## Finding the biaxial strain in the (001) plane that gives TaNbO5 (P2_1/m) the wanted effective hole mass

For TaNbO5 (P2_1/m), I look for the biaxial strain in the (001) plane that brings the effective hole mass to 2.280 mₑ, with a tolerance of 0.010 mₑ. Each run is a PBEsol calculation in SIESTA 5.4.2. All structures come from an earlier relaxation with PBE. For this question, I am limited to -0.8, 0, +0.8 and +1.6 %.

A run at 0 % comes first, and it yields 2.315 mₑ.
The value so far is too high, but I do not yet know which way to go. A second run at +0.8 % gives 2.281 mₑ.
With this I have reached 2.280 mₑ within the tolerance, after two runs in all.